The task is to find which of 8 crystals of space group Cm reaches a band gap of 0.451 eV ±0.060 eV. Candidates are run one by one with TPSS in VASP. Relaxation was done separately, with PBEsol. The mean atomic mass is already known for each candidate:

```
candidate,mean atomic mass (u)
AlGaAsN,46.41
MnHgSeS,91.64
MgZn2O3,33.84
YSc3AlInN6,37.47
GaInTeSe,97.78
AlGa2InO6,37.72
Hf2TaNi2Si3,92.45
Al6Ga4InBSb12,84.48
```

Earlier results for crystals of space group Cm show that a higher mean atomic mass mostly goes with a smaller band gap, which guides the choice here. Starting with Hf2TaNi2Si3: 0.000 eV. As the value fell short of the target, Al6Ga4InBSb12, whose mean atomic mass is lower at 84.48 u, was calculated next and gave 0.806 eV. Joining the last two results by a straight line, the target falls at a mean atomic mass of about 87.99 u. Next is MnHgSeS, at 91.64 u: 0.353 eV. Short answer: no hit. If the results so far and the search rule hold, the wanted crystal should have its mean atomic mass between 84.48 u and 91.64 u, and the untried candidates all lie outside that range. Closest result: MnHgSeS with 0.353 eV.